Searching crystals of space group Pnma for a target mean nearest-neighbour distance

Which of 14 crystals of space group Pnma has a mean nearest-neighbour distance of 2.445 Å, within 0.020 Å? The mean nearest-neighbour distance is calculated with CHGNet 0.3.0 in the chgnet package for one candidate at a time. Already known for each candidate is the mean atomic mass, given in the following table.

```
candidate,mean atomic mass (u)
TiO2,26.6
PbZrO3,69.3
SrCO3,29.5
TiSi,38.0
NaZnF3,29.1
TiCoSi,45.0
SrH2,29.9
MnCuAs,64.5
Ca2SiO4,24.6
NiGe,65.7
FeB,33.3
PbF2,81.7
NbMnP,59.6
LiNb2O5,34.1
```

The choice is guided by earlier results for crystals of space group Pnma: in these, a higher mean atomic mass mostly comes with a larger mean nearest-neighbour distance.

Calculated first, NaZnF3 gives 2.113 Å. Next, because the value is too low, comes TiCoSi, whose mean atomic mass of 45.0 u is higher. Its result is 2.395 Å. Since the result is too low, the next candidate has a higher mean atomic mass. This is NbMnP, at 59.6 u, and it gives 2.387 Å. Here the rule of thumb fails: NbMnP moved the result away from the target, and the mean atomic mass is clearly not all that counts. The search proceeds. Next, because the value is too low, comes MnCuAs, whose mean atomic mass of 64.5 u is higher. Its result is 2.463 Å. The crystal thus meets the target within the tolerance, and the search ended.